We are looking for a crystal among 13 crystals of space group R3 that contain oxygen whose minimum direct gap is 3.2 eV to within 0.1 eV. The minimum direct gap is calculated for one candidate after another, using PBEsol in SIESTA. Before these calculations, the structures had been relaxed with another method, r2SCAN.

Here are the candidates with their mean atomic mass, which is known in advance.

```
candidate,mean atomic mass (u)
LuYAl2O6,41.4
BaSrScNbO6,45.9
Sc3GaO6,30.1
GaIn3O6,51.0
Zn2GeSnO6,41.8
AlIn3O6,46.7
Lu3GaO6,69.1
Sc2GaInO6,37.0
NaTi2BiO6,42.4
BaScNbPbO6,57.8
LaYAl2O6,37.8
YAlGaInO6,39.6
Li2TaBiO6,50.0
```

To choose among the candidates, we relied on a trend seen in earlier results for crystals of space group R3 that contain oxygen: a higher mean atomic mass mostly goes with a smaller minimum direct gap. The first candidate is Zn2GeSnO6, and its minimum direct gap comes out as 2.0 eV. That is too low. The next candidate should have a lower mean atomic mass, so we choose Sc3GaO6, with 30.1 u, and obtain 4.3 eV. The last two results define a straight line, which meets the target at a mean atomic mass of about 35.7 u. Of the remaining candidates, Sc2GaInO6 with 37.0 u is nearest to this, and it gives 3.2 eV. This crystal fulfils the target of 3.2 eV. It is the one we were looking for, found after three runs.